To find which of 10 crystals that contain zinc came to a minimum direct gap of 3.2 eV, within 0.1 eV, candidates were calculated singly in the unnamed code with r2SCAN+D3(BJ).

The following table lists the mean nearest-neighbour distance of every candidate, as obtained in earlier calculations.

<table>
<tr><th>candidate</th><th>structure</th><th>mean nearest-neighbour distance (Å)</th></tr>
<tr><td>Zn2Al2Se5</td><td>P-3m1</td><td>2.434</td></tr>
<tr><td>Zn2GaCuS4</td><td>I-42m</td><td>2.292</td></tr>
<tr><td>Zn2InCuS4</td><td>I-42m</td><td>2.322</td></tr>
<tr><td>Zn2SiO4</td><td>Pbam</td><td>1.845</td></tr>
<tr><td>ZnS</td><td>zinc blende</td><td>2.322</td></tr>
<tr><td>ZnGa2S4</td><td>R-3m</td><td>2.270</td></tr>
<tr><td>Zn4Cd4SeS7</td><td>P3m1</td><td>2.407</td></tr>
<tr><td>MgZnHgTe3</td><td>Imm2</td><td>2.719</td></tr>
<tr><td>MgZnO2</td><td>P-4m2</td><td>1.961</td></tr>
<tr><td>Zn3CdTe4</td><td>P-43m</td><td>2.663</td></tr>
</table>

Among crystals that contain zinc, a larger mean nearest-neighbour distance had mostly gone with a smaller minimum direct gap in earlier results. The choice was guided by this. First, ZnGa2S4 was taken, giving a minimum direct gap of 1.7 eV. Too low. The search moved to a smaller mean nearest-neighbour distance and chose Zn2SiO4, at 1.845 Å, which gave 3.2 eV. As this crystal met the target of 3.2 eV, it was taken as the result of the search.